Which of 11 crystals that contain yttrium reaches a maximum zone-centre phonon frequency without LO shift of 211.1 cm⁻¹? A deviation of up to 20.0 cm⁻¹ is accepted. The candidates are calculated one after the other, using PET-OMAD-S in UPET. The table lists the known mean atomic mass of each candidate.

```
candidate     structure  mean atomic mass (u)
YGa3         Cu3Au type                    75
YCdPb      half-Heusler                   136
Y2ScAlN4           Pmm2                    38
YSc5N6             P2/m                    33
YSc2InN4         I4/mmm                    44
YSc2AlN4           C2/m                    33
KYAu10           P6/mmm                   175
Y2ScInN4            R3m                    49
YIn4N5             I4/m                    62
YIn2BN4          I4/mmm                    48
YInSb2N4           Pmm2                    63
```

Among crystals that contain yttrium, a higher mean atomic mass mostly goes with a lower maximum zone-centre phonon frequency without LO shift. Earlier results show this. The search uses it as a guide.

First, YSc2InN4 is tried. Its maximum zone-centre phonon frequency without LO shift is 546.2 cm⁻¹.

Since the value is too high, YCdPb follows. Its mean atomic mass of 136 u is higher. The calculation gives 147.9 cm⁻¹.

The last result is too low. A crystal with a lower mean atomic mass is next. This is YGa3, with a mean atomic mass of 75 u. It gives 203.1 cm⁻¹.

The tolerance is met. This crystal is the result of the search.